At which strain along [11-20] under uniaxial stress does the mean nearest-neighbour distance of ZnGeO3 (R3c) reach 1.8873 Å, within 0.0007 Å? We answer this with calculations using PET-OMAD-S in UPET. The calculations can be done only at -2, -1, 0, +1 and +2 %.

We start at −1 %. The result is 1.8927 Å. So far the result is too high. Since stretching a crystal usually moves its atoms apart, we move to −2 %. The result is 1.8875 Å. The tolerance is met. The search took two runs in total.